Finding the strain along [100] under uniaxial stress at which W2Mo2Te5S3 (Pm) reaches a given density

Using PBE+D3(BJ) in GPAW, we search for the strain along [100] under uniaxial stress at which the density of W2Mo2Te5S3 (Pm) lies within 0.01 g/cm³ of 8.15 g/cm³. The setting cannot be varied freely here, because results can be obtained at -1.5, -0.75, 0, +0.75 and +1.5 % and at no other values.

At 0 %, the starting point, the result is 8.19 g/cm³. So far the value is too high. Since stretching a crystal usually lowers its density, the next setting should lie on the side that corrects this, and we therefore try +0.75 %, which gives 8.15 g/cm³. This falls within the tolerance, and with it the search ends after two runs in all.